**Which of the films that contain zinc has the wanted electron affinity**

The question is which of 10 films that contain zinc has an electron affinity of 3.43 eV to within 0.04 eV. The electron affinity is obtained candidate by candidate from LDA calculations in SIESTA. The crystal structures had been relaxed beforehand with a different method, PBEsol.

Earlier calculations provide the band gap for each of the candidates, which we collect in the table below.

\begin{tabular}{lrrr}
\hline
candidate & crystal structure & film & band gap (eV) \\
\hline
Zn4HgTe2Se3(11-20) & R3m & 6.2 Å & 1.716 \\
Zn3BeSeS3(11-20) & R3m & 9.4 Å & 2.521 \\
Mg5Zn10Te9Se6(100) & – & 11 Å, Se at the surface & 1.653 \\
ZnGeP2(110) & I-42d & 3.8 Å & 1.278 \\
ZnCdSeS(11-20) & P3m1 & 8.0 Å & 2.006 \\
Zn3SeS2(11-20) & R3m & 7.7 Å & 2.705 \\
ZnTe(10-10) & P6\_3mc & 11.1 Å & 1.379 \\
MgZn3O4(010) & Cm & 8.1 Å & 1.867 \\
ZnGeN2(100) & Pna2\_1 & 13.6 Å & 1.132 \\
Zn4CdS5(11-20) & R3m & 7.7 Å & 2.555 \\
\hline
\end{tabular}

For films that contain zinc, earlier results indicate that the band gap and the electron affinity mostly move in opposite directions, with a larger band gap going with a smaller electron affinity. We let this guide the search.

ZnTe(10-10) is calculated first, and its electron affinity is 3.95 eV. Since the result is above the target, we turn to a crystal with a larger band gap, namely ZnCdSeS(11-20) (2.006 eV). It gives 4.00 eV. The result for ZnCdSeS(11-20) does not follow the expected trend and lies further from the target. So the band gap is not all that counts, and the search goes on. Since the result is above the target, we turn to a crystal with a larger band gap, namely Zn3SeS2(11-20) (2.705 eV). It gives 3.42 eV. This crystal satisfies the target of 3.43 eV, which ends the search.